Which of 12 crystals that contain magnesium has a formation energy of -1.28 eV/atom, within 0.08 eV/atom? We calculate the formation energy for one candidate at a time, with r2SCAN in VASP 6.6.1. The mean nearest-neighbour distance of every candidate is already known from earlier calculations. Here they are.

| candidate | mean nearest-neighbour distance (Å) |
|---|---|
| Mg2ZnCd2Hg3Te8 (Cm) | 2.77 |
| MgCd2HgTe2S2 (Cm) | 2.63 |
| Mg4Si3GeN8 (P1) | 1.83 |
| Mg2TeSe (I-42d) | 2.64 |
| MgAuSn (half-Heusler) | 2.79 |
| Mg2SnO4 (I-42d) | 1.96 |
| Mg2AsP7 (P1) | 2.28 |
| Mg3Zn3Cd2Se8 (Cmm2) | 2.52 |
| MgCO3 (R-3c) | 1.45 |
| LaMg (CsCl type) | 3.45 |
| MgHfCdGeO6 (R3) | 1.97 |
| MgCrO4 (I4_1/amd) | 1.72 |

Earlier results for crystals that contain magnesium show a pattern. Those with a larger mean nearest-neighbour distance mostly have a higher formation energy. This guides the choice of the next candidate.

For Mg2AsP7, the first candidate, the formation energy is -0.38 eV/atom. To bring the value down, we need a smaller mean nearest-neighbour distance. Mg4Si3GeN8 has 1.83 Å and gives -1.26 eV/atom. The result is within the tolerance of the target value. This crystal is the answer.